For 10 crystals that contain lead, the minimum direct gap is computed one by one with rev-vdW-DF2 using Quantum ESPRESSO, until a value of 0.597 eV within 0.100 eV is found.

In the following table, the formation energy known from earlier calculations is shown for each candidate.

```
candidate   structure  formation energy (eV/atom)
CdPbI4           P2/m                       -0.87
PbSnS2         Pmn2_1                       -0.61
Ge3PbTe4           Pm                       -0.15
Pb4TeSe2S          Cm                       -0.49
SnPb4TeSe4        R3m                       -0.52
PbF2             Pnma                       -2.48
Pb8Te3Se4S         Pm                       -0.49
SnPb7Se6S2         Pm                       -0.58
BaSn2PbF8        C2/m                       -2.79
SrPbAsI           R3m                       -1.12
```

In earlier results for crystals that contain lead, the formation energy and the minimum direct gap mostly change in opposite directions: a higher formation energy is accompanied by a smaller minimum direct gap. The choice of candidates follows this trend.

Starting with PbSnS2, the result is 1.079 eV. The value exceeds the target. Next, Pb4TeSe2S is chosen for its higher formation energy (-0.49 eV/atom), and 0.893 eV is obtained. Since the result is too high, a higher formation energy is required. The candidate Ge3PbTe4 (-0.15 eV/atom) gives 0.574 eV. The target, 0.597 eV, is met by this crystal, which is therefore the one sought.